# Locating a target value of mean nearest-neighbour distance among crystals that contain copper

The aim of this search is to identify, among 12 crystals that contain copper, one whose mean nearest-neighbour distance equals 1.912 Å to within 0.030 Å. Each candidate was calculated individually with VASP at the rev-vdW-DF2 level.

The following table gives the known mean atomic mass for every candidate.

```
candidate,structure,mean atomic mass (u)
CdCuO2,P4/mmm,52
CuGeSeS,Pmn2_1,62
ZnCuSn2O4,P4mm,54
CdCu2SnO4,P4mm,53
Nb2CuRu,P4/mmm,88
CuSe,wurtzite,71
NiCuAuSn,Pmn2_1,109
MgCu3S4,P4mm,43
ScCuH2F2,R3m,25
CuGe2SnTe5,P3m1,107
GaCuO2,Cmc2_1,41
CuPbO2,P4mm,76
```

Earlier results for crystals that contain copper show that those with a higher mean atomic mass mostly have a larger mean nearest-neighbour distance, and this trend was used to guide the choice of candidates.

1. Starting with CuSe, the calculated mean nearest-neighbour distance is 2.359 Å.
2. Since the result is too high, a candidate with a lower mean atomic mass was selected, namely GaCuO2 (41 u), which gives 1.908 Å.

Its value matches the target of 1.912 Å within the tolerance, so this is the crystal being looked for.